**Adjusting share of N replaced by B to obtain a given distance to the site's neighbours for TaNbN2 (Imm2)**

The question taken up next concerns TaNbN2 (Imm2): which share of N replaced by B gives it a distance to the site's neighbours of 2.2317 Å, to within 0.0020 Å? It is settled by calculations with PBE in the unnamed plane-wave code. Calculations are available at 0, 5, 12.5 and 25 % and at no other settings.

We begin at 12.5 %, where the calculation yields 2.2501 Å. The value exceeds the target, but one run alone does not reveal which way the setting should change. A second run at 0 % gives 2.2326 Å. Since this falls within the tolerance, the search is complete.